The aim is to find the share of Se replaced by Te at which the mean nearest-neighbour distance of GaInSeS (single layer) reaches 2.580 Å, within 0.005 Å. Calculations with PBEsol in the unnamed plane-wave code are used to answer this. Runs can be performed at 0, 33.3, 66.7 and 100 %, and at no settings in between.

The search begins at 33.3 %, with a result of 2.507 Å.

The value is below the target. Since one run alone does not indicate the direction, a second calculation follows at 100 %, yielding 2.582 Å. That value is close enough to the target of 2.580 Å, and no further runs are needed.